A worked search: matching a target electron affinity among films with (11-20) faces

Our question: among 12 films with (11-20) faces, which one has an electron affinity of 4.0 eV, to within 0.1 eV? Each candidate is calculated separately with r2SCAN in VASP 6.6.1. The geometry of each crystal comes from an earlier relaxation with PBEsol, a separate method. Here is the band gap for each candidate, as found in earlier calculations.

| candidate | crystal structure | film | band gap (eV) |
|---|---|---|---|
| RbTiPBr2(11-20) | P-6m2 | 8.4 Å | 0.29 |
| GaInSbN(11-20) | P3m1 | 3.9 Å | 1.74 |
| SrZn2Sb2(11-20) | P-3m1 | 4.5 Å | 1.46 |
| CsK3Tl2Br6(11-20) | – | 7 Å, Tl at the surface | 3.83 |
| Ge3C(11-20) | P3m1 | 7.2 Å | 0.18 |
| Ga2In3As2P3(11-20) | R3m | 6.1 Å | 0.70 |
| Al5Ga3B2N10(11-20) | – | 8 Å, B at the surface | 2.67 |
| AlGaO3(11-20) | R3c | 9.8 Å | 2.85 |
| Ge2Sn(11-20) | P-3m1 | 4.2 Å, H-capped | 1.93 |
| Pb5TeSe4(11-20) | R-3m | 8.7 Å | 1.25 |
| MoSi3C4(11-20) | P3m1 | 4.6 Å | 0.21 |
| In3SbAs2(11-20) | P3m1 | 8.8 Å | 1.08 |

A useful pattern from earlier results: among films with (11-20) faces, a larger band gap mostly comes with a smaller electron affinity. We will use this as a guide.

Starting with Al5Ga3B2N10(11-20), we get an electron affinity of 2.8 eV. We are below the target, so we go to In3SbAs2(11-20), whose band gap of 1.08 eV is smaller. This gives 3.9 eV. We are now close enough to the target of 4.0 eV, and this crystal is the one we wanted.